Using LDA in Quantum ESPRESSO 7.5, the density is calculated for one candidate after another, in order to find which of 10 crystals that contain hafnium reaches 6.322 g/cm³ within 0.200 g/cm³.

Already known for all candidates is the mean atomic mass, listed in the table below.

| candidate | structure | mean atomic mass (u) |
|---|---|---|
| HfTiGe2O6 | Fm-3m | 46.76 |
| HfCrMo2 | P2/m | 105.60 |
| HfMoN | P3m1 | 96.15 |
| HfTaNb2N4 | P2/m | 75.16 |
| Hf3CN | R-3 | 112.30 |
| HfRu2MoN2 | P4mm | 84.10 |
| HfAu2 | I4/mmm | 190.81 |
| Hf2Ti7 | Amm2 | 76.89 |
| HfTiN2 | C2/m | 63.59 |
| HfCo2 | cubic Laves | 98.79 |

The choice is guided by earlier results for crystals that contain hafnium: where the mean atomic mass is higher, the density is mostly higher as well.

Starting with HfTiN2, the calculated density is 10.334 g/cm³.

To lower the result, the search moves to a lower mean atomic mass: HfTiGe2O6, with 46.76 u, gives 6.449 g/cm³.

As this agrees with the target value of 6.322 g/cm³ within the tolerance, this crystal is the one sought.